**Finding the volume per atom that gives NaF (zinc blende) a chosen pressure**

The question is this. At what volume per atom does the pressure of NaF (zinc blende) reach 2.0 GPa, within 0.1 GPa? We answer it with PBE calculations in VASP. Only a fixed set of settings is allowed: 16.089, 16.219, 16.602, 17.115, 17.629 and 18.142 Å³.

At 17.629 Å³, the starting point, the value is −0.9 GPa.

So far the value is too low. Since a smaller volume means a higher pressure, the search moves to 17.115 Å³. The result is 0.0 GPa.

Fit a straight line to the last two points. It meets the target at about 15.97 Å³. So the next run is at 16.089 Å³, the nearest setting, and gives 2.3 GPa.

From the last two runs, a linear estimate gives roughly 16.22 Å³. The closest setting we can use is 16.219 Å³. There the value is 2.0 GPa.

That is close enough to 2.0 GPa. The search stops after four runs.